Search among crystals that contain phosphorus for a given elastic constant C12

Search among 8 crystals that contain phosphorus for an elastic constant C12 of 142.97 GPa, within 4.00 GPa. Each candidate is calculated separately with MACE-MPA-0, using MACE.

Previous calculations provide the mean nearest-neighbour distance of all candidates. They are collected in the following table.

| candidate | structure | mean nearest-neighbour distance (Å) |
|---|---|---|
| Ga8As4P3N | R3m | 2.294 |
| Sr2Au2AsP | P-6m2 | 2.808 |
| AlGaIn2P4 | P-42m | 2.449 |
| Al3Ga3AsP5 | P3m1 | 2.394 |
| HfCo3P2 | P6/mmm | 2.316 |
| Mg2SnPBr3 | P4/mmm | 2.825 |
| Al4GaAs4P | R3m | 2.449 |
| Ga6As3P2N | P3m1 | 2.319 |

For crystals that contain phosphorus, earlier results indicate that the elastic constant C12 is mostly lower where the mean nearest-neighbour distance is larger. The choice of candidates follows this trend.

We start with Al4GaAs4P. The result is 60.19 GPa.

The last result is too low, so the next candidate has a smaller mean nearest-neighbour distance: HfCo3P2, with 2.316 Å. It gives 160.21 GPa.

Linear estimate: mean nearest-neighbour distance about 2.339 Å. Nearest remaining candidate: Ga6As3P2N, 2.319 Å. Result: 64.33 GPa.

After three runs, the search stops here. The rule and the results so far place the mean nearest-neighbour distance of the wanted crystal between 2.316 Å and 2.319 Å. No untried candidate has a mean nearest-neighbour distance in that range. The closest value came from HfCo3P2, with 160.21 GPa.